# Matching a chosen maximum zone-centre phonon frequency without LO shift within crystals with the rock-salt structure

Aim: find among 8 crystals with the rock-salt structure one whose maximum zone-centre phonon frequency without LO shift is 105.92 cm⁻¹, within 4.00 cm⁻¹. Candidates are run one by one with PBE in VASP.

From earlier work, the bulk modulus of each candidate is as follows.

| candidate | bulk modulus (GPa) |
|---|---|
| SnSb | 51.41 |
| ScAs | 85.75 |
| YAs | 77.12 |
| InAs | 61.59 |
| YSe | 78.82 |
| AlSb | 61.91 |
| LaAs | 65.61 |
| EuTe | 34.44 |

Among crystals with the rock-salt structure, a higher bulk modulus has mostly gone with a higher maximum zone-centre phonon frequency without LO shift in earlier results. The search uses this as a guide.

The first candidate is YAs, and its maximum zone-centre phonon frequency without LO shift comes out as 176.84 cm⁻¹. As the result is above the target, the next candidate should have a lower bulk modulus. SnSb, at 51.41 GPa, comes out at 74.50 cm⁻¹. The last two results, joined by a straight line, point to a bulk modulus of about 59.30 GPa. Running InAs (61.59 GPa), the nearest remaining, gives 107.40 cm⁻¹. That matches the target of 105.92 cm⁻¹. Search closed after three runs.